## Looking through crystals of space group Cm for a given maximum zone-centre phonon frequency without LO shift

This entry searches 10 crystals of space group Cm for one with a maximum zone-centre phonon frequency without LO shift of 730.7 cm⁻¹, allowing 20.0 cm⁻¹. I calculate candidates in turn with PET-MAD-S 1.6, using UPET 0.3.1. The following table shows the bulk modulus of the candidates, as obtained in earlier calculations.

```
candidate	bulk modulus (GPa)
Si5GeSnC5	172.14
Na2Bi2TeS3	34.89
CuAgSnSe3	52.85
In4BiSbP2	48.43
Sc3Al2InN6	170.02
Ge4TeSe2S5	51.62
AlGa2In3Sb6	45.17
TaNbP4	138.65
GaIn5As3N3	86.94
In6Sb5As	45.10
```

For crystals of space group Cm, those whose bulk modulus is higher have mostly had a maximum zone-centre phonon frequency without LO shift that is higher as well, according to earlier results. That guides which candidate comes next.

1. CuAgSnSe3 is calculated first and gives 230.1 cm⁻¹.
2. Since the value is too low, a higher bulk modulus is needed. Si5GeSnC5 has 172.14 GPa and gives 815.1 cm⁻¹.
3. The last two results, on a straight line, call for a bulk modulus near 154.93 GPa. Sc3Al2InN6 comes closest with 170.02 GPa and gives 726.2 cm⁻¹.

With this, the crystal that meets the target of 730.7 cm⁻¹ is found, and the search ends.